**Finding a crystal with a set formation energy among crystals that contain hafnium**

Which of 13 crystals that contain hafnium has a formation energy of -1.0709 eV/atom, within 0.1000 eV/atom? I calculate the formation energy one candidate at a time with LDA in VASP 6.6.1. The mean atomic mass is already known for each candidate, as listed below.

| candidate | structure | mean atomic mass (u) |
|---|---|---|
| KHf2AlO6 | Amm2 | 51.91 |
| HfSi | Cmmm | 103.29 |
| Zr2Hf2Ti3N7 | R3m | 55.79 |
| HfSi2 | P6/mmm | 78.22 |
| Hf3SnSe8 | C2/m | 107.16 |
| HfTe2 | CdI2 type | 144.56 |
| Hf2Ti2CN | I-4m2 | 79.79 |
| Hf3Mo3C2N4 | P3m1 | 75.28 |
| HfNbCN | P-6m2 | 74.35 |
| ZrHfO4 | R-3m | 55.62 |
| SrHf2PbO6 | Amm2 | 74.78 |
| Sr2HfTiO6 | P4/mmm | 49.76 |
| HfNbSiGeO8 | I-4m2 | 41.68 |

Guide for the choice: in earlier results for crystals that contain hafnium, crystals with a higher mean atomic mass have mostly had a higher formation energy.

I start with SrHf2PbO6, which gives -3.3497 eV/atom. The result is below the target. Next is Hf3SnSe8, whose mean atomic mass is higher at 107.16 u. It gives -0.9365 eV/atom. A straight line through the last two results puts the target at a mean atomic mass of about 105.36 u. Of those left, HfSi comes nearest (103.29 u), and it gives -0.5456 eV/atom. Contrary to the rule of thumb, the result for HfSi drifted away from the target. The mean atomic mass is not the only factor. To bring the value down, Hf2Ti2CN with a lower mean atomic mass (79.79 u) is calculated next: -1.0860 eV/atom. Hf2Ti2CN gives -1.0860 eV/atom, close enough to -1.0709 eV/atom. That took four runs in all.